We require a crystal, from 9 crystals that contain oxygen, whose shear modulus is 79.9 GPa (tolerance 4.0 GPa). Each candidate is calculated in turn with GPAW at the PBEsol level.

For each candidate, the volume per atom from previous calculations is tabulated below.

| candidate | structure | volume per atom (Å³) |
|---|---|---|
| CaTaNO2 | P4/mmm | 12.750 |
| Mg3CuO4 | Pm-3m | 9.309 |
| SiSn3O8 | R-3 | 10.078 |
| CuAgBi2O4 | P-6m2 | 17.631 |
| BaTiO3 | cubic perovskite | 12.629 |
| Ba3SeO2 | P-3m1 | 25.056 |
| YTaO4 | Cmmm | 13.114 |
| HfGeO4 | P-42_1m | 10.999 |
| BaSiO3 | cubic perovskite | 10.920 |

Among crystals that contain oxygen, a larger volume per atom has generally gone with a lower shear modulus in earlier results, and the search is steered accordingly. The first candidate is Mg3CuO4, with a shear modulus of 109.7 GPa. Being too high, this points towards a larger volume per atom. The candidate CaTaNO2, with a volume per atom of 12.750 Å³, gives 121.5 GPa. The result for CaTaNO2 moved away from the target, contrary to the rule of thumb, so the volume per atom is not the only factor at work. Since the value is too high, the search moves to a larger volume per atom and takes CuAgBi2O4 (17.631 Å³), which yields 18.1 GPa. From the last two results, a linear estimate puts the target at a volume per atom of roughly 14.714 Å³. Among those left, YTaO4 is nearest with 13.114 Å³. It yielded 79.8 GPa. This crystal meets the requirement, and no further candidates need checking.